FeNiPdPt (Pmmm): solving for the biaxial strain in the (010) plane that yields a given density

This search looks for the biaxial strain in the (010) plane that brings the density of FeNiPdPt (Pmmm) to 12.79 g/cm³ within 0.02 g/cm³, using SevenNet with SevenNet-0. The settings available for a run are -3.6, -2.4, -1.2 and 0 %, and nothing in between.

Our first setting is -3.6 %, which gives 13.07 g/cm³.
We know that stretching a crystal usually lowers its density. With the current value too high, the workflow steps to -1.2 % and obtains 12.84 g/cm³.
We are getting closer but are not there yet, so we continue to 0 % and obtain 12.75 g/cm³.
The closest result is 12.75 g/cm³, from 0 %, but it is still outside the tolerance. The target 12.79 g/cm³ lies between the results for the neighbouring settings -1.2 % and 0 %, and a linear estimate places it at about -0.5 %.